# Selecting among crystals of space group Amm2 that contain oxygen by effective electron mass

The aim is to find, among 16 crystals of space group Amm2 that contain oxygen, one whose effective electron mass equals 0.27 mₑ within 0.02 mₑ. Candidates are calculated one at a time with PBEsol, using GPAW 26.7.0.

For each candidate, the band gap from earlier calculations is given below.

\begin{tabular}{lr}
\hline
candidate & band gap (eV) \\
\hline
ZrHfPb2O6 & 2.557 \\
KYSn2O6 & 1.526 \\
BaCaZr2O6 & 3.354 \\
KLaZr2O6 & 3.185 \\
BaCaTi2O6 & 2.100 \\
Mg3ZnS3O & 2.159 \\
Sr2ZrHfO6 & 3.570 \\
CaCdS2O8 & 3.516 \\
Li8SiGeO8 & 4.367 \\
MgZn2CdO4 & 0.658 \\
Hf3GeO8 & 2.465 \\
HfGeO4 & 4.341 \\
KZr2AlO6 & 3.307 \\
NaNbO3 & 2.152 \\
SrCdS2O8 & 2.990 \\
BaTi2PbO6 & 2.242 \\
\hline
\end{tabular}

Earlier results for crystals of space group Amm2 that contain oxygen link a larger band gap to a larger effective electron mass in most cases, and the candidates are chosen accordingly.

The calculation begins with ZrHfPb2O6 and yields 0.34 mₑ. Being above the target, the result calls for a smaller band gap. The next candidate, Mg3ZnS3O at 2.159 eV, gives 0.26 mₑ. With a result matching 0.27 mₑ, this crystal is the one sought, identified after two runs.